The target is an effective electron mass of 0.24 mₑ, within 0.01 mₑ, among 9 crystals that contain silicon. We evaluate the candidates singly with PW91 in SIESTA. The crystal structures stem from an earlier PBEsol relaxation. From earlier calculations, the band gap of each candidate is known:

```
candidate         band gap (eV)
TiSiSn2O8 (P3m1)            2.9
ZrSiSn2O8 (P3m1)            2.8
Si7Ge5 (P3m1)               0.4
Si3GeC4 (Cm)                2.3
Si3N4 (P31c)                4.6
Si3SnC4 (Cm)                2.0
HfSiSn2O8 (P3m1)            2.7
SnSiO4 (C222_1)             3.0
SiSn2CO8 (P3m1)             1.1
```

The search draws on earlier results for crystals that contain silicon, in which the effective electron mass is mostly larger where the band gap is larger.

1. The search starts with Si3N4 and yields 0.68 mₑ.
2. Since the value lies above the target, we choose a smaller band gap and calculate SiSn2CO8 (1.1 eV), which gives 0.42 mₑ.
3. Too high. The next candidate, Si7Ge5, has a smaller band gap (0.4 eV) and yields 0.24 mₑ.

With this result the search finds its crystal and stops after three runs.